Search among 15 crystals that contain selenium for a formation energy of -2.87 eV/atom within 0.06 eV/atom, calculating one candidate at a time with AM05 in Quantum ESPRESSO 7.5. Each candidate with its known mean atomic mass:

| candidate | structure | mean atomic mass (u) |
|---|---|---|
| Zn4TeSe3 | Pm-3m | 78 |
| Zn2Hg2SeS3 | P3m1 | 88 |
| ZnHgTeSe | R3m | 118 |
| Mg2Hg2SeS3 | P3m1 | 78 |
| BaTiSe3 | P4mm | 84 |
| ZnPbSeS | P4/mmm | 96 |
| LiInSe | P4/mmm | 67 |
| HgSe | zinc blende | 140 |
| Ca4TeSe3 | Pm-3m | 66 |
| CdPbSeS | P4/mmm | 108 |
| BaAg2Se2 | P-3m1 | 102 |
| MgHgTeSe | R3m | 108 |
| Sc2SeO2 | I4/mmm | 40 |
| Mg4TeSe3 | Pm-3m | 58 |
| Bi2SeO2 | I4/mmm | 106 |

The choice is guided by earlier results for crystals that contain selenium: where the mean atomic mass is higher, the formation energy is mostly higher.

Mg2Hg2SeS3 first: -0.69 eV/atom.

The result is too high, so Sc2SeO2 follows, its mean atomic mass lower at 40 u. Result -2.88 eV/atom.

This crystal lies within tolerance of the target, and the search is complete.